Finding a crystal with a given defect formation energy among hafnium vacancies

Which of 9 hafnium vacancies has a defect formation energy of 3.60 eV, within 0.20 eV? We calculated the defect formation energy one candidate at a time with MACE-MPA-0 in MACE.

From earlier calculations, the candidates have the following values of outward shift of the neighbours.

| candidate | crystal structure | defect | mean outward shift of neighbours (Å) |
|---|---|---|---|
| Zr2Hf3N5 | Immm | Hf vacancy (site 1 of 2), cell of 29 atoms | 0.10 |
| HfV2 | cubic Laves | Hf vacancy, cell of 23 atoms | 0.07 |
| Hf2CuSb3 | P-4m2 | Hf vacancy, cell of 23 atoms | -0.02 |
| Hf8N5 | P-4m2 | Hf vacancy (site 2 of 4), cell of 25 atoms | 0.01 |
| ZrHf2CN2 | P3m1 | Hf vacancy (next to 3 C and 3 N), cell of 23 atoms | 0.09 |
| HfMoC | Pnma | Hf vacancy, cell of 23 atoms | 0.01 |
| ZrHfO4 | I4_1/a | Hf vacancy, cell of 23 atoms | 0.24 |
| ZrHfC2 | P4/mmm | Hf vacancy, cell of 31 atoms | 0.11 |
| SrHfSb2 | R-3m | Hf vacancy, cell of 27 atoms | -0.11 |

Among hafnium vacancies, a larger outward shift of the neighbours has mostly gone with a higher defect formation energy in earlier results, and this guides which candidate to try.

We started with the Hf vacancy in Hf2CuSb3, which gives 2.31 eV. As this falls short of the target, we moved to the Hf vacancy in Hf8N5, a crystal with a larger outward shift of the neighbours (0.01 Å), which gives 2.80 eV. A straight line through the last two results puts the target at an outward shift of the neighbours of about 0.06 Å. Of the remaining candidates, the Hf vacancy in HfV2 (0.07 Å) comes nearest, and it gives 3.54 eV. The result falls within the tolerance, so this is the crystal the search was looking for.